This search seeks the biaxial strain in the (001) plane for which the in-plane stress of MgZnO2 (P4/mmm) equals -7.56 GPa within 1.00 GPa. All runs are vdW-DF-cx calculations in SIESTA 5.4.2. Only the settings -3, -1.5, +1.5 and +3 % are available for calculation.

Run 1 is at +3 % and gives 7.92 GPa. The last result was too high. The relevant physical fact is that more stretching needs more tensile stress. Accordingly, -1.5 % was chosen next. This run gave -4.99 GPa. A linear estimate gives about -2.4 %. The nearest setting that can be used is -3 %. It gives -10.97 GPa. The results for -3 % and -1.5 % lie on either side of the target of -7.56 GPa. These two settings are neighbours in the available set. Both results miss the tolerance. The nearer one belongs to -1.5 % and equals -4.99 GPa. The target would be reached at about -2.1 % on a straight line between them.